Searching films with (10-10) faces for a target ionisation energy

Question: which of 15 films with (10-10) faces reaches an ionisation energy of 5.517 eV, within 0.100 eV? I answer it one calculation at a time, with PBE in SIESTA.

Each candidate's band gap, taken from earlier calculations, is shown below.

```
candidate       crystal structure    film  band gap (eV)
MgZnO2(10-10)                R-3m   5.3 Å            1.4
TiSiC2(10-10)              P6_3mc  13.8 Å            0.3
ZnO(10-10)               wurtzite   8.5 Å            1.3
ZnTe(10-10)              wurtzite   3.8 Å            2.2
InP(10-10)               wurtzite  14.5 Å            0.9
Al6As5P(10-10)               P31m  18.1 Å            1.6
GaSb(10-10)              wurtzite  11.4 Å            0.5
AlInSe3(10-10)                R32   7.8 Å            1.0
SiPb(10-10)              wurtzite   3.8 Å            0.7
MgTe(10-10)              wurtzite  15.8 Å            2.4
ZnS(10-10)               wurtzite  10.0 Å            2.6
MgZrN2(10-10)                R-3m   3.7 Å            0.7
Al5GaN6(10-10)               P31m   4.7 Å            1.9
NaS(10-10)                  P-62m   4.4 Å            1.1
BeO(10-10)               wurtzite  11.7 Å            6.1
```

Previous results for films with (10-10) faces link band gap and ionisation energy. Those with a larger band gap mostly have a higher ionisation energy, and I choose on that basis.

I begin with MgZnO2(10-10) and get an ionisation energy of 4.595 eV. Too low a result was obtained, and the next candidate, ZnS(10-10), was picked for its larger band gap of 2.6 eV. Its result is 6.087 eV. A straight line through the last two results puts the target at a band gap of about 2.1 eV. Of those left, ZnTe(10-10) comes nearest, at 2.2 eV. It gives 5.438 eV. That is the crystal sought. I needed three runs to find it.